This memo tracks a search through 8 crystals of three elements for an effective hole mass of 0.13 mₑ, within 0.02 mₑ. Each candidate is run separately with PBE+D4 in CP2K 2026.2.

Earlier calculations give the following minimum direct gap for each candidate.

```
candidate  structure  minimum direct gap (eV)
Zn3CdO4         Amm2                      0.4
GaInSe2       P6_3mc                      0.4
MgZnSe2          R3m                      1.5
ZnSiN2           R3m                      0.9
KAgO          I4/mmm                      1.7
Ca3SbN         Pm-3m                      0.3
MgZn2Se3       I-4m2                      1.6
Cu2AuI3         P3m1                      0.5
```

Earlier results for crystals of three elements show that a larger minimum direct gap mostly goes with a larger effective hole mass. We use that to guide the choice.

1. Our first run is on Cu2AuI3, which gives 0.32 mₑ.
2. The result is above target, so a smaller minimum direct gap is called for. Zn3CdO4 has 0.4 eV and comes out at 0.24 mₑ.
3. A linear estimate from the last two points lands at about 0.3 eV for minimum direct gap. The closest remaining candidate is Ca3SbN (0.3 eV), which gives 0.14 mₑ.

This crystal fits the requirement, which wraps up the search after three runs.